Calculations with PET-OMat-S in UPET are used to determine the pressure at which the volume per atom of Ba3ZrTi2O9 (P4mm) comes to 13.034 Å³, within a tolerance of 0.070 Å³. The settings available for the runs are limited to 0, 5, 10, 15 and 20 GPa.

We begin at 0 GPa, where the calculation yields 13.971 Å³.

The result up to this point is too high. It is known that pressure lowers the volume per atom, so the setting has to be shifted accordingly, and with 10 GPa the calculation gives 13.082 Å³. That is within the tolerance around the target of 13.034 Å³, which brings the search to an end.